Finding a crystal with a target electron affinity among single layers

Among 11 single layers, which has an electron affinity of 4.677 eV, within 0.100 eV? To find out, we calculated the electron affinity of one candidate at a time with WC in GPAW.

From earlier calculations, the band gap of each candidate is known. We list these values here.

```
candidate    band gap (eV)
Sn2SeS                0.83
BN                    4.67
Tl2O                  0.70
GeO                   2.06
MnSb2Te2Se2           0.19
PdSe2                 1.42
Tl2Se                 1.04
K2O                   0.66
MnBi2Te2Se2           0.39
AlBN2                 3.38
Ga6TeSe3S2            2.20
```

In earlier results for single layers, the band gap and the electron affinity mostly move in opposite directions, so that a larger band gap goes with a smaller electron affinity. We use this to pick candidates.

For the first candidate, GeO, the calculation yields an electron affinity of 3.506 eV. Too low a value calls for a smaller band gap. The next candidate is Sn2SeS, at 0.83 eV, and it gives 3.423 eV. The rule of thumb fails for Sn2SeS, whose result lies further from the target. The band gap alone does not determine the outcome, so we proceed with further candidates. Since the result is too low, we moved to a smaller band gap and calculated MnSb2Te2Se2 (0.19 eV), obtaining 4.610 eV. The search is complete: this is the crystal being looked for.